I searched for the share of Zn replaced by Cd at which the bulk modulus of ZnO (zinc blende) is 133 GPa, give or take 2 GPa, using r2SCAN in the unnamed code. For the setting itself, the options are limited to 0, 25, 50, 75 and 100 %.

The first run, at 100 %, gave 108 GPa. After the first result came back too low at an end of the range, the search could only go one way. 50 % was next in line and returned 127 GPa. The last two runs, joined by a straight line, point to roughly 34 %. I used 25 %, the closest available, and it gave 138 GPa. Neither of the adjacent settings 25 % and 50 % gets within the tolerance, although 133 GPa lies between what they give. The best of them is 25 %, with 138 GPa. By linear interpolation the target would be reached at about 36 %, which is not one of the available settings.